## Matching a required volume per atom within crystals of two elements

Which of 12 crystals of two elements has a volume per atom of 28.183 Å³, to within 0.800 Å³? Each candidate is calculated in turn with PBE in the unnamed plane-wave code.

Each candidate's mean atomic mass is available beforehand and is given in the table.

```
candidate           mean atomic mass (u)
Ti2C (P4/nmm)                      35.91
H2Se (Cmcm)                        27.00
CsCr3 (Cu3Au type)                 72.22
CrGa3 (Fm-3m)                      65.29
HfBr (Fd-3m)                      129.20
CsAs3 (R-3m)                       89.42
YF4 (I4/mmm)                       32.98
LiY3 (Im-3m)                       68.41
Hf7S (P-3m1)                      160.19
NaB2 (F-43m)                       14.87
Ge4P3 (Pm-3m)                      54.78
RbS3 (I4/mmm)                      45.41
```

In earlier results for crystals of two elements, those with a higher mean atomic mass have mostly had a larger volume per atom. This trend, which holds for crystals of two elements, is used to guide the choice.

First, YF4 is calculated: 17.443 Å³.

As the result is too low, the search moves to a higher mean atomic mass, choosing CsCr3 (72.22 u). This gives 27.739 Å³.

That matches the target of 28.183 Å³, and the search stops after two runs.